# Adjustment of strain along [0001] under uniaxial stress to reach a chosen minimum direct gap for GaInN2 (P3m1)

The aim is to find the strain along [0001] under uniaxial stress that brings the minimum direct gap of GaInN2 (P3m1) to 0.187 eV within 0.007 eV, using PBEsol calculations performed in VASP 6.6.1. The available runs are restricted to the settings -1, -0.5, 0 and +0.5 %.

At 0 %, the first run yields 0.208 eV. As the value is too high and its dependence on the setting is not yet known, the next run is placed at −1 %. It gives 0.268 eV. A straight line through the last two runs reaches the target at about +0.35 %. The nearest available setting is +0.5 %, which gives 0.175 eV. No setting meets the tolerance. The target of 0.187 eV lies between the results for the neighbouring settings 0 % and +0.5 %, but neither is close enough. The nearer of the two is +0.5 %, with 0.175 eV. Linear interpolation between the two results reaches the target at about +0.32 %.

A record of all runs, in the sequence performed, is given in the table below.

\begin{tabular}{lr}
\hline
strain (\%) & minimum direct gap (eV) \\
\hline
0 & 0.208 \\
-1 & 0.268 \\
0.5 & 0.175 \\
\hline
\end{tabular}